We look for a crystal with a degree of spin polarisation near the Fermi level of 100.9 %, give or take 3.0 %, among 11 crystals of two elements. Each candidate is calculated in turn with PBE in SIESTA.

For each candidate, the mean nearest-neighbour distance from earlier calculations is listed here.

| candidate | structure | mean nearest-neighbour distance (Å) |
|---|---|---|
| Ni2Pt | CdI2 type | 2.53 |
| FeRh | CsCl type | 2.61 |
| TaCo | CsCl type | 2.67 |
| CoRh | P3m1 | 2.55 |
| FeO | rock salt | 2.16 |
| Ti3Zn5 | P4/mmm | 2.72 |
| FeCo3 | Cu3Au type | 2.51 |
| NbV | CsCl type | 2.75 |
| AlRu3 | Fm-3m | 2.64 |
| CoPt | R-3m | 2.66 |
| CoAg | WC type | 2.71 |

In crystals of two elements, as earlier results show, the degree of spin polarisation near the Fermi level mostly decreases as the mean nearest-neighbour distance becomes larger. This served as our guide in the search.

1. For FeCo3, the first candidate, the calculated degree of spin polarisation near the Fermi level is 68.4 %.
2. Since the value is too low, the next choice is FeO, with a smaller mean nearest-neighbour distance of 2.16 Å. Its result is 99.7 %.

That matches the target of 100.9 %, and the search stops after two runs.